## Finding the pressure that gives ZrSiS4 (I4_1/amd) a chosen density

For ZrSiS4 (I4_1/amd), we want the pressure that gives a density of 3.322 g/cm³ within 0.008 g/cm³. Calculations with PET-OMat-S in UPET 0.3.1 settle this. Only the settings 0, 1, 2 and 4 GPa are available for runs.

The search begins with a run at 0 GPa, which gives 3.173 g/cm³. The value so far is too low. Since pressure raises the density, the next run uses 2 GPa, which gives 3.254 g/cm³.

A straight line through the last two runs reaches the target at about 3.7 GPa. The nearest available setting is 4 GPa, which gives 3.327 g/cm³. At 4 GPa, the result of 3.327 g/cm³ meets the target of 3.322 g/cm³, after three runs.

For reference, here are all the runs in the order they were carried out.

| pressure (GPa) | density (g/cm³) |
|---|---|
| 0 | 3.173 |
| 2 | 3.254 |
| 4 | 3.327 |